Screening of crystals that contain lithium by band gap

Which of 10 crystals that contain lithium has a band gap of 1.08 eV, within 0.10 eV? The band gap is calculated for one candidate at a time, with HSE06 in VASP. For each candidate, the mean nearest-neighbour distance had already been calculated. These values are collected in the table below.

```
candidate      structure  mean nearest-neighbour distance (Å)
Li2SnN2            P-3m1                               2.0882
Li2Ga2TeS3            C2                               2.3665
Li2Mg2BiAs         P-4m2                               2.7534
LiYbRhSb           F-43m                               2.8428
LiAsSe2              R3m                               2.7041
Li6NCl3            P-3m1                               2.2569
LiMgAs      half-Heusler                               2.6667
LiGaHg2Te4           I-4                               2.7009
LiNbO3               R3c                               1.9062
Li2HgSiSe4         I-42m                               2.3913
```

Among crystals that contain lithium, a larger mean nearest-neighbour distance has mostly been found together with a smaller band gap in earlier results, and the selection was guided accordingly.

The first candidate is LiMgAs, and its band gap comes out as 1.96 eV. Since the value is too high, a candidate with a larger mean nearest-neighbour distance is chosen. Li2Mg2BiAs (2.7534 Å) gives 1.10 eV. The target 1.08 eV is thereby met, so this crystal was taken as the one looked for.